At which biaxial strain in the (100) plane does Ge2N2O (Imm2) have a band gap of 2.680 eV? Tolerance 0.020 eV. Runs use PBEsol+D3(BJ) in GPAW. Relaxation was done separately, with PBEsol. The available settings are -1, 0, +1 and +2 %. Nothing in between can be run.

Run 1, at -1 %, gives 2.769 eV. Too high at the first run, which sat at the edge of the settings. So we can only go one way. The next run uses 0 %. Result: 2.711 eV. From a straight line through the last two results: about +0.5 %. Nearest setting, +1 %, gives 2.630 eV. None of the settings gives a result within the tolerance. The target, 2.680 eV, lies between the results of the neighbours 0 % and +1 %. 0 % is nearest, with 2.711 eV. A straight line between them gives about +0.4 % at the target.